**Finding the biaxial strain in the (001) plane that gives TiO2 (I4_1/amd) a set volume per atom**

Goal: a volume per atom of 11.489 Å³ ± 0.010 Å³ for TiO2 (I4_1/amd), by varying the biaxial strain in the (001) plane. Calculations: PBEsol+U, Quantum ESPRESSO. Runs can be made at -2, -1, 0, +1 and +2 % only.

A first run at 0 % yields 11.588 Å³. The current value is too high. As stretching a crystal usually gives it more volume, −2 % is the setting to try next. It gives 11.453 Å³. A linear estimate puts the target at about −1.5 %, so −1 % is next and gives 11.515 Å³. Between neighbouring settings −2 % and −1 % the result passes 11.489 Å³ without coming within the tolerance. Best: −1 %, 11.515 Å³. Interpolated estimate: about −1.4 %.